Finding the strain along [010] under uniaxial stress that gives W4Mo3 (Fmm2) a chosen volume per atom

The aim is to find the strain along [010] under uniaxial stress at which W4Mo3 (Fmm2) has a volume per atom of 15.68 Å³, within 0.01 Å³. The runs use EAM in LAMMPS. Calculations are available only at -2, -1, 0, +1 and +2 %.

At 0 %, the first result is 15.81 Å³. So far the value was too high. The search moved to -1 % because stretching a crystal usually gives it more volume. This run gave 15.74 Å³. The last two runs define a straight line. It meets the target at about -1.9 %. The next run is at -2 %, the nearest setting. The result is 15.68 Å³. This is close enough to the target. The search took three runs in all.

All runs are given in the following table. They appear in the order in which they were made.

| strain (%) | volume per atom (Å³) |
|---|---|
| 0 | 15.81 |
| -1 | 15.74 |
| -2 | 15.68 |